Setting the band gap of AlB3N4 (Pmm2) through the pressure

The band gap of AlB3N4 (Pmm2) should reach 1.787 eV, within 0.020 eV. The pressure needed for this is found from LDA calculations in GPAW. All structures come from an earlier relaxation with PBE+D3(BJ). Calculations are available only at the following settings: 0, 1, 2, 3 and 4 GPa.

At 3 GPa, the first run yields 1.861 eV. The value is too high. With only one run the direction is unknown, so a second run follows at 2 GPa, giving 1.960 eV. The last two runs, joined by a straight line, meet the target at about 3.7 GPa. The run at 4 GPa, the nearest available, gives 1.773 eV. This meets the target of 1.787 eV: 4 GPa gives 1.773 eV, after three runs.